**Selecting from crystals that contain silicon a crystal with a chosen elastic constant C11**

Which of 16 crystals that contain silicon reaches an elastic constant C11 of 338 GPa, within 20 GPa, is settled by calculation. With MACE-MPA-0+D3(BJ) in MACE, the candidates are treated one at a time.

The table below lists the volume per atom of each candidate, as known from earlier calculations.

```
candidate,structure,volume per atom (Å³)
Si5SnC6,P3m1,11.214
CdAg2SiTe4,I-42m,31.053
ZrSiS,P4/nmm,16.293
TiSiO4,I4_1md,9.150
Si5PbN8,R-3m,9.423
Mg3ZnSi2Sn2O12,R3,10.189
Sr2SiGeN4,I-4,13.503
Sr2SiO4,I4/mmm,12.073
Si3As2O9,P6_3/m,13.820
Zn4Si3GeAs8,P-4,21.783
ScTaSi2O8,I-4m2,10.583
Zr2SiPbO8,I-4,11.331
Be2SiGeP4,I-4,16.563
Al2HgSiO6,P-3m1,11.038
Hf2SiSnO8,I-4m2,12.108
Mg2SiGeO6,R3,9.337
```

In earlier results for crystals that contain silicon, the crystals whose volume per atom is larger mostly have an elastic constant C11 that is lower. This trend guides the choice.

1. First we calculate Sr2SiGeN4, which gives 304 GPa.
2. This is too low, so the next candidate should have a smaller volume per atom: Hf2SiSnO8, with a volume per atom of 12.108 Å³. It gives 324 GPa.

At 324 GPa, Hf2SiSnO8 meets the target of 338 GPa, so the search is complete.